### Searching over share of O replaced by S for a target mean nearest-neighbour distance in WO3 (ReO3 type)

Using PBEsol in VASP 6.6.1, I searched for the share of O replaced by S that brings the mean nearest-neighbour distance of WO3 (ReO3 type) to 2.165 Å, within 0.020 Å. The settings are limited to 0, 33.3, 66.7, 83.3 and 100 %, so any run has to use one of them.

The search began at 0 %, with a result of 1.904 Å. Starting from the extreme setting gave a result below the target, so there was only one direction left to go. I moved to 33.3 %, and the result was 2.012 Å. Drawing a straight line through the last two results, I expected the target near 80 %. The closest setting I could use was 83.3 %, which gave 2.169 Å. Since this lies within the tolerance, no further runs were needed. The search took three runs in total.

For reference, here are all of these runs in the order they were carried out.

```
share replaced (%)  mean nearest-neighbour distance (Å)
0                                                 1.904
33.3                                              2.012
83.3                                              2.169
```